Locating a desired minimum direct gap among crystals of space group Pm-3m

Among 9 crystals of space group Pm-3m, one with a minimum direct gap of 4.79 eV, within 0.10 eV, was sought by calculating candidates in sequence with GPAW 26.7.0 and GLLB-SC. Before these calculations, I relaxed the crystal structures with PBEsol.

The mean atomic mass of each candidate is already known and is listed below.

```
candidate  mean atomic mass (u)
Ca3PN                     33.04
Ca3BiN                    68.64
Ca3BiP                    72.04
K3IO                      52.04
Sr3BiN                    97.17
Ca3SbN                    51.20
Mg3CdO4                   31.17
Sr3SbN                    79.73
K3BrO                     42.64
```

In earlier results for crystals of space group Pm-3m, those with a higher mean atomic mass mostly had a smaller minimum direct gap. I relied on this when choosing the next candidate.

1. I began with K3IO, which gave 4.41 eV.
2. With the result too low, a lower mean atomic mass was called for, and K3BrO (42.64 u) came next, giving 4.39 eV.
3. K3BrO did not follow the expected trend, and its result lies further from the target. Factors other than the mean atomic mass evidently play a part. To bring the value up, I chose Ca3PN, whose mean atomic mass is lower at 33.04 u. Its result was 2.43 eV.
4. With Ca3PN, the value moved away from the target instead of toward it, so the mean atomic mass cannot be the only factor. With the result too low, a lower mean atomic mass was called for, and Mg3CdO4 (31.17 u) came next, giving 4.79 eV.

That places the crystal within the tolerance, and the search among the candidates ended there.